## BeCdSeS (P3m1): finding the biaxial strain in the (0001) plane that gives a chosen elastic constant C11

At which biaxial strain in the (0001) plane does the elastic constant C11 of BeCdSeS (P3m1) come to 88.0 GPa, within 0.7 GPa? I answered this with PBEsol calculations in Quantum ESPRESSO 7.5. The settings are limited to -2.25, -1.5, -0.75 and 0 %, so any run has to use one of them.

The search began at 0 %, with a result of 83.5 GPa. My first run used a setting at one end of the available range, and its value was already too low. That left only the settings on one side, so I ran −1.5 % next, which gave 92.1 GPa. Following a straight line through the last two runs leads to about −0.78 %. The nearest available setting, −0.75 %, gave 87.8 GPa. Since this lies within the tolerance, no further runs were needed. The search took three runs in total.